The task: find, among 16 crystals of three elements, one with a maximum zone-centre phonon frequency without LO shift of 250.15 cm⁻¹, to within 30.00 cm⁻¹. Each candidate is calculated separately with PET-OMAD-S+D3(BJ) in UPET.

Earlier calculations give the mean nearest-neighbour distance of each candidate:

| candidate | mean nearest-neighbour distance (Å) |
|---|---|
| NaCdP (P6_3mc) | 2.604 |
| Mg5TeSe4 (I4/m) | 2.650 |
| Ga5As3P2 (Imm2) | 2.360 |
| MgZnSe2 (R3m) | 2.446 |
| ScGaP2 (P3m1) | 2.399 |
| MgSiN2 (I-42d) | 1.830 |
| Ti3Si3N8 (P-6) | 1.780 |
| CrTeO6 (Pm) | 1.734 |
| AlGeP (P3m1) | 2.352 |
| Al5InP6 (P3m1) | 2.358 |
| ZrRhAs (half-Heusler) | 2.589 |
| GaInSb2 (P3m1) | 2.678 |
| Al5AsP4 (I-4) | 2.356 |
| Al3AsP2 (Imm2) | 2.360 |
| Ga2InAs3 (P3m1) | 2.455 |
| Si7SnC8 (R3m) | 1.885 |

For crystals of three elements, a larger mean nearest-neighbour distance mostly means a lower maximum zone-centre phonon frequency without LO shift. We use this to choose the next candidate.

We start with MgSiN2. The result is 872.93 cm⁻¹. Since the result is too high, we choose a crystal with a larger mean nearest-neighbour distance. This is ZrRhAs, at 2.589 Å. Its result is 232.64 cm⁻¹. The result is within the tolerance of the target. We have found the crystal.